The task is to find which of 11 crystals with the Heusler structure has a minimum optical phonon frequency of 171.3 cm⁻¹, within 3.0 cm⁻¹. The minimum optical phonon frequency is calculated for one candidate at a time with LDA in SIESTA.

We start from the volume per atom of the candidates, taken from earlier calculations and collected in the table below.

```
candidate,volume per atom (Å³)
Al2CoPt,12.568
FeOs2Sn,14.591
YInAg2,19.714
Li2MgPb,18.485
AlRu2W,13.785
Li2CdSi,14.704
YInCu2,16.806
YInAu2,19.832
TiTaRu2,14.563
NbAgRu2,14.911
Al2CoCu,11.691
```

The search is guided by a trend seen in earlier results for crystals with the Heusler structure. Those with a larger volume per atom mostly have a lower minimum optical phonon frequency. First up is FeOs2Sn, with a result of 138.0 cm⁻¹. The target lies above this result, so the search continues with Al2CoPt, which has a smaller volume per atom of 12.568 Å³. It yields 159.1 cm⁻¹. Too low, so we choose a smaller volume per atom. The next candidate is Al2CoCu (11.691 Å³), which gives 169.4 cm⁻¹. That settles it after three runs: this crystal is the one we were looking for.